We are looking for a crystal among 12 crystals that contain niobium whose formation energy is -2.55 eV/atom, give or take 0.10 eV/atom. Each candidate is calculated separately with PW91 in SIESTA.

The following table gives the known mean atomic mass for each candidate.

| candidate | mean atomic mass (u) |
|---|---|
| NbNi6Mo (P2_1/m) | 67.6 |
| NbN (P-62m) | 53.5 |
| TaNbC2 (P4/mmm) | 74.5 |
| Sr2NbSnO6 (P4/mmm) | 48.3 |
| Nb3WO8 (Pmmm) | 49.2 |
| ZrNbN2 (P-6m2) | 53.0 |
| TaNbSb2 (Imm2) | 129.3 |
| Y2TaNbO8 (C2) | 48.3 |
| HfNbN (P3m1) | 95.1 |
| Sr2TiNbO6 (P4/mmm) | 41.2 |
| NbNi3 (Pmmn) | 67.2 |
| HfTa2Nb2C5 (Imm2) | 78.6 |

Among crystals that contain niobium, a higher mean atomic mass mostly goes with a higher formation energy, according to earlier results. That helps us decide which candidate to try.

For Sr2TiNbO6, the first crystal we try, the result is -3.20 eV/atom. Since the result is too low, the next candidate should have a higher mean atomic mass. We take NbN (53.5 u) and get -1.43 eV/atom. Too high. We pick Sr2NbSnO6, whose mean atomic mass is lower at 48.3 u, and obtain -2.59 eV/atom. This crystal meets the target of -2.55 eV/atom within the tolerance, so we stop after three runs.